This search looked for the biaxial strain in the (100) plane that brought the density of Si4Ge3Sn4C5 (Pm) to 5.45 g/cm³, within 0.01 g/cm³, using PBEsol calculations in the unnamed plane-wave code. No runs were possible at settings other than -2.25, -1.5, -0.75 and 0 %.

The starting point was 0 %, where the value came out as 5.34 g/cm³. The value so far was too low. Since stretching a crystal usually lowers its density, the next run used -0.75 %, which gave 5.39 g/cm³. From the last two runs, a linear estimate placed the target near -1.65 %. The closest setting that could be used was -1.5 %, where the value was 5.45 g/cm³. This met the target within the tolerance. In all, three runs were made.